### Choosing share of Zn replaced by Hg to set the volume per atom of MgZn3Cd2O6 (Cm)

Question: what share of Zn replaced by Hg gives MgZn3Cd2O6 (Cm) a volume per atom of 13.880 Å³, within 0.200 Å³? The runs below use SevenNet-l3i5 as implemented in SevenNet 0.13.0. Runs are available at 0, 33.3, 66.7 and 100 % and at no other settings.

My first run is at 66.7 %. It gives 15.863 Å³.
This is too high. A single run does not tell me the direction, so I add a run at 0 % and get 13.836 Å³.
This meets the target within the tolerance, which ends the search after two runs.